# Determination of the biaxial strain in the (001) plane that yields a prescribed volume per atom in Si4GeC5 (I-4m2)

The biaxial strain in the (001) plane at which the volume per atom of Si4GeC5 (I-4m2) reaches 11.10 Å³, within 0.02 Å³, is sought here by calculations with PET-OMat-S in UPET 0.3.1. The settings considered here are restricted to 0, +0.8, +1.6 and +2.4 %.

The first run, at 0 %, yields 10.80 Å³. It is known that stretching a crystal usually gives it more volume. With the current value too low, the calculation was therefore repeated at +0.8 %, which yielded 10.91 Å³. From a straight line through the two most recent results, the target is expected at about +2.18 %. The run is made at +2.4 %, the nearest available setting, and gives 11.14 Å³. The target is bracketed by +0.8 % and +2.4 %. At +1.6 %, which lies in between, 11.03 Å³ is obtained. The target of 11.10 Å³ lies between the results for the neighbouring settings +1.6 % and +2.4 %, but neither result falls within the tolerance. The closest is +2.4 %, with 11.14 Å³. Linear interpolation between the two results places the target at about +2.11 %.